Target: a surface energy of 0.127 J/m² ± 0.007 J/m², sought among 10 films with (001) faces that contain chlorine. Each candidate is a separate PBEsol calculation in Quantum ESPRESSO.

The table below lists the mean nearest-neighbour distance of each candidate, taken from earlier calculations.

```
candidate       crystal structure    film  mean nearest-neighbour distance (Å)
BaCl2(001)                   Pnma   9.4 Å                                3.021
AgCl(001)               rock salt  13.6 Å                                2.700
LiCl(001)               rock salt  12.9 Å                                2.484
KCl(001)                rock salt  18.7 Å                                3.104
NaCl(001)               rock salt  14.0 Å                                2.784
CaCl2(001)                   Pnnm   4.1 Å                                2.599
Na5Br2Cl3(001)               C2/m  12.8 Å                                2.764
CsCl(001)               rock salt   3.4 Å                                3.445
BiSeCl(001)                  Pnma   7.5 Å                                2.770
Hg2P3Cl(001)                 C2/c  11.2 Å                                2.399
```

Earlier results for films with (001) faces that contain chlorine show that those with a larger mean nearest-neighbour distance mostly have a lower surface energy, and this guided the choice of candidates.

1. Starting with CaCl2(001), the calculated surface energy is 0.283 J/m².
2. Too high. Moving to a larger mean nearest-neighbour distance, the search takes NaCl(001), at 2.784 Å, which returns 0.169 J/m².
3. With the result too high, the next choice is BaCl2(001), which has a larger mean nearest-neighbour distance (3.021 Å). The calculation gives 0.267 J/m².
4. BaCl2(001) did not follow the expected tendency and moved away from the target, so mean nearest-neighbour distance is only a partial guide. Further candidates follow. With the result too high, the next choice is CsCl(001), which has a larger mean nearest-neighbour distance (3.445 Å). The calculation gives 0.113 J/m².
5. To bring the value up, a candidate with a smaller mean nearest-neighbour distance is needed. KCl(001), whose mean nearest-neighbour distance is 3.104 Å, gives 0.130 J/m².

As this is close enough to the target of 0.127 J/m², no further crystals were examined.